The aim is to find, among 9 crystals of three elements, one with an effective hole mass of 0.6 mₑ to within 0.1 mₑ. Each candidate is calculated in turn with r2SCAN+SOC in VASP 6.6.1. Before these calculations, all structures were relaxed with a different method, PBEsol.

For each candidate, the band gap is known from earlier calculations and is shown below.

```json
[
  {"candidate": "B2PN (P-4m2)", "band gap (eV)": 0.59},
  {"candidate": "SnSiO3 (R3m)", "band gap (eV)": 1.53},
  {"candidate": "CdPbSe2 (P-4m2)", "band gap (eV)": 0.99},
  {"candidate": "ScGaN2 (P3m1)", "band gap (eV)": 2.63},
  {"candidate": "ScAl2N3 (P3m1)", "band gap (eV)": 3.41},
  {"candidate": "ZnCdSe2 (P-4m2)", "band gap (eV)": 1.24},
  {"candidate": "GdLuO3 (P3m1)", "band gap (eV)": 4.29},
  {"candidate": "GdLuO3 (P-3m1)", "band gap (eV)": 4.36},
  {"candidate": "BiSbO4 (Cmmm)", "band gap (eV)": 1.15}
]
```

Among crystals of three elements, a larger band gap has mostly gone with a larger effective hole mass in earlier results, and the search uses this as a guide. The calculation for ScGaN2, the first candidate, yields an effective hole mass of 2.3 mₑ. Too high. The next choice is B2PN, whose band gap of 0.59 eV is smaller, and its result is 0.3 mₑ. Linear estimate from the last two results: a band gap of about 0.90 eV. The nearest remaining candidate, CdPbSe2 at 0.99 eV, gives 0.6 mₑ. That meets the target of 0.6 mₑ within the tolerance. The search ends here, after three runs.